Target minimum direct gap within crystals of three elements

Using PBE+D3 in Quantum ESPRESSO, candidates from 9 crystals of three elements are calculated in turn to find a minimum direct gap of 2.18 eV, within 0.20 eV. Structures were relaxed beforehand with PBEsol.

Candidates with their known mean atomic mass:

```
candidate     structure  mean atomic mass (u)
Na2Be3S4          P-6m2                 22.36
SnSiO4             Cmmm                 35.13
SiGeO4               C2                 27.45
LiSbF6              R-3                 30.34
Al2AsP              R3m                 39.96
LiZnAs     half-Heusler                 49.08
Cd2TeSe           P-4m2                107.85
Si3SnC4            Amm2                 31.38
Al3Sb2As           P3m1                 66.56
```

Earlier results for crystals of three elements show that those with a higher mean atomic mass mostly have a smaller minimum direct gap. This guides the choice. The search begins with Cd2TeSe, whose minimum direct gap is 0.51 eV. That is below the target, so the next candidate should have a lower mean atomic mass: Al3Sb2As, whose mean atomic mass is 66.56 u. It gives 0.43 eV. Contrary to the rule of thumb, Al3Sb2As moved away from the target, so the mean atomic mass is not all that matters. The search continues. To raise the result, the next crystal has a lower mean atomic mass: SnSiO4, at 35.13 u. Its calculation gives 2.17 eV. This is the crystal sought, and the search ends.